At which biaxial strain in the (0001) plane does the density of states near the Fermi level of Pd (P6_3/mmc) come to 2.321 states/eV per atom, within 0.003 states/eV per atom? Calculations with WC in FLEUR MaX-R8.1 answer this. The geometries rest on a prior relaxation with PBE, a different method from the one used for the values. Only the settings 0, +1, +2 and +3 % are available for this search.

Starting at 0 %, the calculation gives 2.249 states/eV per atom. The opening run takes the outermost setting and falls short of the target. No setting lies further out, so the next candidate is +1 %. It gives 2.296 states/eV per atom.

A straight line through the two latest results meets the target near +1.5 %. The closest available setting is +2 %, which gives 2.322 states/eV per atom. With this result inside the tolerance, the search concludes after three runs.